# Screening films with (010) faces that contain silicon for a given surface energy

The aim was to find, among 12 films with (010) faces that contain silicon, a crystal whose surface energy is 1.621 J/m² to within 0.060 J/m². Each candidate was calculated separately using PBE in Quantum ESPRESSO.

The mean nearest-neighbour distance of each candidate is known from earlier calculations and is listed below.

```
candidate        crystal structure    film  mean nearest-neighbour distance (Å)
Zr3Ru2WSi3(010)               Amm2  11.9 Å                                 2.58
MoSi2C3(010)                  Imm2  19.3 Å                                 1.88
ZrHfSi4(010)                  Amm2   5.5 Å                                 2.54
NiPtSiGe(010)               P2_1/m   7.1 Å                                 2.32
SnSiO4(010)                   Cmmm  13.0 Å                                 1.86
CoNiSiGe(010)               Pmn2_1  15.9 Å                                 2.31
SiCO4(010)                      Cc  11.7 Å                                 1.39
HfVSi4(010)                   Amm2   7.1 Å                                 2.48
NiPdSiGe(010)               Pmc2_1  12.1 Å                                 2.37
ZrHfCo4Si4(010)               C2/m   7.5 Å                                 2.34
ZrNiSi2(010)                Pmn2_1  11.4 Å                                 2.44
HfSiO4(010)                   Cmmm   9.8 Å                                 1.87
```

Earlier results for films with (010) faces that contain silicon show that those with a larger mean nearest-neighbour distance mostly also have a higher surface energy, and this is used to guide the choice of candidates.

Starting with NiPdSiGe(010), the result is 1.414 J/m². Since the result is below the target, I chose a crystal with a larger mean nearest-neighbour distance, namely HfVSi4(010) (2.48 Å), which gave 1.606 J/m². This is the crystal in question, and the search ends after two runs.